Target: a volume per atom of 24.38 Å³ for Ge3SnSe4 (Pm), within 0.02 Å³. Calculations with rev-vdW-DF2 in VASP 6.6.1 search over strain along [100] under uniaxial stress. Runs can be made at -2, -1, 0, +1 and +2 % and at no other settings.

The search starts at 0 % and gets 24.54 Å³. So far the result is too high, and stretching a crystal usually gives it more volume. The search therefore moves to −2 %: 24.35 Å³. The target lies between the results at −2 % and 0 %, so −1 % is next. It gives 24.44 Å³. No available setting hits 24.38 Å³. The results for the neighbours −2 % and −1 % bracket it without either falling within tolerance. The best is −2 % at 24.35 Å³. Linear interpolation estimates about −1.7 %.

The runs above, in sequence:

```
strain (%)  volume per atom (Å³)
0                          24.54
−2                         24.35
−1                         24.44
```